### Search over biaxial strain in the (001) plane for a target strain normal to the plane in Zr3Ga2 (P4/mbm)

We looked for the biaxial strain in the (001) plane at which Zr3Ga2 (P4/mbm) has a strain normal to the plane of 0.7 %, to within 0.2 %, using PBEsol in VASP 6.6.1. Runs were only possible at -1.5, -0.75, +0.75 and +1.5 %.

The first run, at +1.5 %, gave -2.4 %.

Because a crystal that is stretched in a plane usually gets thinner across it and the last result was too low, the next setting followed directly: -0.75 %. Its run gave 0.8 %.

It lay within the tolerance, and the search stopped there.

Interpolated between the runs, exactly 0.7 % would be reached at about -0.680 %.